At which biaxial strain in the (0001) plane does SiGe7 (P3m1) reach a density of 4.761 g/cm³, within 0.010 g/cm³? We answer this with Tersoff calculations in LAMMPS 22 Jul 2025. The available settings are 0, +1, +2 and +3 %, and runs are limited to these.

We start at 0 % and obtain 4.999 g/cm³. It is known that stretching a crystal usually lowers its density. As the current value is too high, the search moves to +2 % and obtains 4.840 g/cm³. Next, a linear estimate: about +3.0 %. The nearest available setting is +3 %, and it gives 4.763 g/cm³. That is close enough to the target of 4.761 g/cm³, and the search stops here.